Task: among 15 crystals that contain iridium, locate one whose elastic constant C44 lies within 8.0 GPa of 207.3 GPa. Each candidate gets its own PBE calculation in the unnamed code.

Earlier calculations supply the mean nearest-neighbour distance of the candidates. They appear in the following table.

| candidate | mean nearest-neighbour distance (Å) |
|---|---|
| TiAlIr2 (P4/mmm) | 2.68 |
| HfIr3 (Cu3Au type) | 2.81 |
| Cs4PtIrF12 (P-3m1) | 2.25 |
| AlIr (CsCl type) | 2.61 |
| Al4CuIr (R-3m) | 2.53 |
| K2IrMoO6 (P4/mmm) | 2.11 |
| Mn6PtIr (P-6m2) | 2.43 |
| Ti2MnIr (P4/mmm) | 2.61 |
| ZrIrP2 (P4/nmm) | 2.57 |
| FeIr3 (Cu3Au type) | 2.70 |
| TaIr3 (Cu3Au type) | 2.77 |
| FeNi4Ir2Ge (P4/mmm) | 2.54 |
| NbIr3 (Cu3Au type) | 2.77 |
| TaCo2Ir (P4/mmm) | 2.64 |
| Co3IrSi4 (R3) | 2.34 |

For crystals that contain iridium, earlier results link a larger mean nearest-neighbour distance to a higher elastic constant C44 in most cases. That guides which candidate comes next.

Mn6PtIr goes first, with an elastic constant C44 of 159.5 GPa. Too low. We pick ZrIrP2 with a larger mean nearest-neighbour distance of 2.57 Å and obtain 72.5 GPa. The value for ZrIrP2 drifts away from the target. The mean nearest-neighbour distance guides the search only in part, and we proceed. We need a higher value and turn to HfIr3, with a larger mean nearest-neighbour distance of 2.81 Å. It returns 207.0 GPa. HfIr3 yields 207.0 GPa, close enough to 207.3 GPa. Done after three runs.